The task: among 13 crystals of space group R3, find one with a degree of spin polarisation near the Fermi level of 61 %, give or take 2 %. Each candidate is calculated separately with rev-vdW-DF2, using VASP. To guide the choice, we use the mean atomic mass, which is known for all candidates:

```
candidate,mean atomic mass (u)
CrNiBr3Cl3,57
CrSiSnO6,33
Mo2GePbTe6,124
ZrPtMoSe6,95
CrRuBr3Cl3,62
MnCrBr3Cl3,57
CrNiCl6,40
Mo2GeSnTe6,115
CoSnCl6,49
VP2S6,34
TiPtMoSe6,90
MnCrCl6,40
VFeBr6,73
```

Among crystals of space group R3, a higher mean atomic mass has mostly gone with a lower degree of spin polarisation near the Fermi level in earlier results, which tells us where to look.

As a first try we take VP2S6. The calculated degree of spin polarisation near the Fermi level is 100 %. Since the result exceeds the target, the next candidate has a higher mean atomic mass. This is VFeBr6 (73 u), which gives 5 %. A straight line through the last two results puts the target at a mean atomic mass of about 50 u. Of the remaining candidates, CoSnCl6 comes nearest (49 u), and it gives 100 %. Too high a result points to a higher mean atomic mass, and CrNiBr3Cl3, at 57 u, is calculated next, yielding 61 %. This crystal fits the target, and the search is done.